Screening films with (11-20) faces that contain nitrogen for a target ionisation energy

Here the candidates are 11 films with (11-20) faces that contain nitrogen, and the target is an ionisation energy of 4.383 eV within 0.070 eV. We compute it with LDA in CP2K for one crystal at a time. The crystal structures had been relaxed with PBEsol before these calculations.

The band gap of every candidate is already known from previous calculations. The values are collected here:

| candidate | crystal structure | film | band gap (eV) |
|---|---|---|---|
| B2PN(11-20) | P3m1 | 7.2 Å | 1.0 |
| Al3InN4(11-20) | P3m1 | 4.8 Å | 1.1 |
| In2PN(11-20) | P3m1 | 5.7 Å | 0.5 |
| GaInAsN(11-20) | P3m1 | 7.5 Å | 0.5 |
| YScIn2N4(11-20) | R-3m | 6.7 Å | 0.3 |
| AlInSbN(11-20) | P3m1 | 3.9 Å | 1.5 |
| GaBSbN(11-20) | R3m | 3.5 Å | 1.5 |
| NaSnN(11-20) | P6_3mc | 10.0 Å | 0.7 |
| AlGa2N3(11-20) | P3m1 | 7.9 Å | 1.7 |
| GaAlN2(11-20) | P3m1 | 9.4 Å | 2.3 |
| Ga3AlN4(11-20) | P3m1 | 6.3 Å | 2.0 |

Previous results for films with (11-20) faces that contain nitrogen indicate that the ionisation energy is mostly higher when the band gap is larger. That helps us choose among the candidates. Starting with B2PN(11-20), we find an ionisation energy of 5.142 eV. The value exceeds the target. Next is YScIn2N4(11-20), with a smaller band gap, namely 0.3 eV. The calculation gives 4.391 eV. This crystal matches the target of 4.383 eV, and the search ends after two runs.